**Search among crystals of two elements for a set density of states near the Fermi level**

Using VASP with PBEsol+U, we calculate the density of states near the Fermi level of 12 crystals of two elements one by one until one comes to 1.8 states/eV per atom, within 0.1 states/eV per atom.

Earlier calculations give the mean nearest-neighbour distance of each candidate:

```
candidate,mean nearest-neighbour distance (Å)
GdAg,3.13
MgCd,2.99
ThLa,3.46
ThGd,3.42
GdCd,3.22
MnAl,2.52
CdAg,2.87
LiAg,2.68
TiAl,2.73
MgSc,3.09
GdCu,3.00
ThY,3.42
```

In earlier results for crystals of two elements, the mean nearest-neighbour distance and the density of states near the Fermi level mostly rose together, with a larger mean nearest-neighbour distance matching a higher density of states near the Fermi level. This informs which candidate comes next. The first result, for LiAg, is 0.3 states/eV per atom. Too low. The next choice is ThLa, whose mean nearest-neighbour distance of 3.46 Å is larger, and its result is 2.0 states/eV per atom. This is too high, so the next candidate has a smaller mean nearest-neighbour distance: ThGd, with 3.42 Å. It gives 1.8 states/eV per atom. That meets the target of 1.8 states/eV per atom within the tolerance. The search ends here, after three runs.